The task is to find the strain along [001] under uniaxial stress that brings the volume per atom of HfNbPb2O6 (P4/mmm) to 13.53 Å³, within 0.01 Å³. Each run is a calculation with PBEsol in the unnamed plane-wave code. Only the settings -1, -0.5, 0, +0.5 and +1 % are available for the calculations.

The first run is at +0.5 %. It gives 13.62 Å³.

We have a value that is too high. It is known that stretching a crystal usually gives it more volume. That points the search toward 0 %. With 0 % we obtain 13.59 Å³.

A straight line through the last two runs reaches the target at about -1.00 %. The nearest available setting is -1 %. It gives 13.52 Å³.

This lies within the tolerance, so we are done.

The next table summarizes the runs described so far. They are listed in the order in which they were carried out.

| strain (%) | volume per atom (Å³) |
|---|---|
| 0.5 | 13.62 |
| 0 | 13.59 |
| -1 | 13.52 |